## A screen of crystals that contain hafnium for a target density

The question here is which of 9 crystals that contain hafnium has a density of 11.0 g/cm³ to within 0.2 g/cm³. We calculate the density candidate by candidate with r2SCAN, using VASP. We start from the mean atomic mass, known in advance for all candidates:

\begin{tabular}{lr}
\hline
candidate & mean atomic mass (u) \\
\hline
HfGeO3 (Amm2) & 59.82 \\
BaCaZrHfO6 (F-43m) & 54.31 \\
ZrHf3O8 (Amm2) & 62.89 \\
Sr2ZrHfO6 (Pmm2) & 54.09 \\
HfRhSi (P-62m) & 103.16 \\
HfSi3Ge2N8 (Pm) & 37.15 \\
MgHfO3 (P4mm) & 50.16 \\
Zr4Hf2CN5 (C2/m) & 66.99 \\
HfSF2 (P4/mmm) & 62.14 \\
\hline
\end{tabular}

For crystals that contain hafnium, earlier results indicate that the density is mostly higher where the mean atomic mass is higher. We rely on this when choosing candidates.

Calculating HfSF2 first, we find a density of 5.1 g/cm³. This is too low, so we turn to a crystal with a higher mean atomic mass: HfRhSi, whose mean atomic mass is 103.16 u. It gives 11.0 g/cm³. The result falls within the tolerance, so this is the crystal the search was after.